The maximum zone-centre phonon frequency without LO shift of GaAgSe2 (I-42d) as a function of the biaxial strain in the (001) plane

For GaAgSe2 (I-42d), we look for the biaxial strain in the (001) plane that brings the maximum zone-centre phonon frequency without LO shift to 236.59 cm⁻¹, allowing a tolerance of 0.50 cm⁻¹. Each run is a PBEsol calculation in the unnamed code. Keep in mind that runs are possible at -3.6, -2.4, -1.2 and 0 % and at no other settings.

At -2.4 %, the first calculation yields 242.91 cm⁻¹. The result exceeds the target, and we do not yet know which way to go. So we try 0 %, where the value is 236.29 cm⁻¹. This is within the tolerance, so the search ends here.